Search for a target elastic constant C33 among crystals of space group I4/mmm

This section identifies which of 14 crystals of space group I4/mmm has an elastic constant C33 of 250.9 GPa, within 20.0 GPa. The elastic constant C33 is calculated for one candidate at a time with PET-OMat-S in UPET 0.3.1. Earlier calculations give the mean nearest-neighbour distance of each candidate, as listed in the following table.

| candidate | mean nearest-neighbour distance (Å) |
|---|---|
| V8Cr | 2.553 |
| Ni2PdPt | 2.631 |
| YSc2AlN4 | 2.157 |
| K5Sr2Bi3 | 3.641 |
| TaNb4N5 | 2.190 |
| InCuPd2 | 2.762 |
| Cu3Ir | 2.603 |
| TiMn2Ga5 | 2.616 |
| AgSn3 | 3.267 |
| V3Ni2 | 2.528 |
| Sc2AlN3 | 2.100 |
| ZrH2 | 2.084 |
| Mg8SiGe2Sn | 2.788 |
| Ta2Nb3CN4 | 2.185 |

Earlier calculations on crystals of space group I4/mmm indicate that mean nearest-neighbour distance and elastic constant C33 mostly move in opposite directions: a larger mean nearest-neighbour distance usually accompanies a lower elastic constant C33. The candidates are chosen accordingly.

The initial calculation, for InCuPd2, yields 171.5 GPa. Since the result is too low, V3Ni2 is chosen next for its smaller mean nearest-neighbour distance (2.528 Å). Its calculation yields 301.8 GPa. Joining the two latest results by a straight line gives a mean nearest-neighbour distance of roughly 2.619 Å for the target. Among those left, TiMn2Ga5 (2.616 Å) is nearest, and its result is 167.4 GPa. The value lies below the target. The search therefore moves to V8Cr, with a smaller mean nearest-neighbour distance of 2.553 Å, and obtains 258.8 GPa. This crystal is therefore the one sought, and the search ends.